At which strain along [010] under uniaxial stress does the density of ZrTiSi4 (F222) come to 4.428 g/cm³, within 0.004 g/cm³? Calculations with PBE in VASP 6.6.1 are used to answer this. Calculations are available only at the following settings: -0.8, 0, +0.8 and +1.6 %.

A first calculation at 0 % gives 4.490 g/cm³. It is known that stretching a crystal usually lowers its density. As the value was too high, the search moved to +0.8 %, and the result was 4.460 g/cm³. The linear estimate from the last two runs is about +1.65 %. The run is made at +1.6 %, the nearest available setting, and gives 4.431 g/cm³. The deviation from the target is within the tolerance. The search therefore ends.